Below, the pressure is varied for NbAu2 (P6/mmm) until its Fermi velocity lies within 0.020 ×10⁵ m/s of 7.825 ×10⁵ m/s. The calculations were done in the unnamed code with HSE06. Keep in mind that runs exist for 0, 4, 8 and 12 GPa only.

A first calculation at 4 GPa yields 7.686 ×10⁵ m/s. Too low. Since one point says nothing about the direction, we make a second run at 0 GPa, which gives 7.538 ×10⁵ m/s. The last two runs, joined by a straight line, point to about 7.8 GPa. The nearest available setting is 8 GPa. It gives 7.812 ×10⁵ m/s. The result lies within the tolerance, and no further runs are needed.